Runs at different values of the biaxial strain in the (100) plane were performed with PBEsol in SIESTA in order to bring the minimum direct gap of Ba2LaNbO6 (C2/m) to 3.015 eV, within 0.007 eV. The structures used here were obtained from a previous relaxation with PBE. Only the settings -1, 0, +1 and +2 % could be sampled in the runs.

A first run at 0 % gives 3.059 eV.

With the value too high and the direction of change not yet known, a second setting, −1 %, is tried. This gives 3.105 eV.

Assuming a linear dependence between the last two points, the target would be reached at about +1.0 %. At +1 %, the nearest setting available, 3.016 eV is obtained.

With 3.016 eV at +1 %, the target is met. In total, three runs were required.